Among 10 crystals of space group P4mm, a crystal with a minimum optical phonon frequency of 89 cm⁻¹ within 2 cm⁻¹ is sought. The minimum optical phonon frequency is calculated for one candidate at a time, with PBE in VASP.

Values of bulk modulus from earlier calculations are available for all candidates. They are given below.

```
candidate  bulk modulus (GPa)
K2Na2PBr                 15.0
Ti2ZnPd                 131.5
AlAgPtIr                162.3
Ti2SnPbO6                61.9
Hf3TiCN3                253.9
Rb2Na2PBr                14.4
Hf2CdAg                  96.0
PbTiO3                   64.0
K2Ca2BiAs                18.7
AlCoAgPt                131.4
```

Among crystals of space group P4mm, a higher bulk modulus has mostly gone with a higher minimum optical phonon frequency in earlier results. The choice of candidate is guided by this. The first candidate is Rb2Na2PBr, with a calculated minimum optical phonon frequency of 44 cm⁻¹. With the result too low, AlCoAgPt is calculated next, as its bulk modulus of 131.4 GPa is higher. The value obtained is 89 cm⁻¹. This result is close enough to 89 cm⁻¹, and the crystal is taken as the one sought. In total, two runs were made.